Sc2InN3 (C2/m): determination of the biaxial strain in the (001) plane that yields a target volume per atom

The biaxial strain in the (001) plane at which the volume per atom of Sc2InN3 (C2/m) equals 11.81 Å³ within 0.02 Å³ is sought. Calculations are carried out with SevenNet-0 in SevenNet 0.13.0. Runs are possible at the following settings only: -2.4, -1.6, -0.8 and 0 %.

The search is started at 0 %, where 11.93 Å³ is found.

So far the result is too high. It is known that stretching a crystal usually gives it more volume. The search is therefore moved to -1.6 %, and 11.71 Å³ is obtained.

From a linear estimate based on the last two results, the target is expected near -0.87 %. The closest setting that can be used is -0.8 %, where 11.82 Å³ is obtained.

This result is accepted as within the tolerance, and the search is concluded.